## Setting the lattice parameter a of Cd (hcp) through the pressure

Take Cd (hcp). We change its pressure until the lattice parameter a is 2.9289 Å, within 0.0010 Å. The calculations are PBEsol, done in Quantum ESPRESSO 7.5. There are runs at 0, 1, 2 and 3 GPa. Those are the only settings we can use.

We start at 0 GPa. The result is 2.9398 Å. The value came out too high. What we know is that pressure usually shortens the lattice parameters. So 1 GPa is the sensible next step. It gives 2.9290 Å. That is close enough to the target. The search took two runs.